Dependence of the volume per atom of Si5GeC6 (P3m1) on the strain along [11-20] under uniaxial stress

To find the strain along [11-20] under uniaxial stress for which the volume per atom of Si5GeC6 (P3m1) is 10.36 Å³ (within 0.02 Å³), I ran a series of PBEsol calculations in VASP. Only -3, -1.5, 0, +1.5 and +3 % can be used as settings.

Starting at 0 %, I obtain 10.60 Å³.
I found the value to be too high. As stretching a crystal usually gives it more volume, the next setting to try was -3 %, and it gave 10.37 Å³.
This falls within the tolerance, which ends the search after two runs.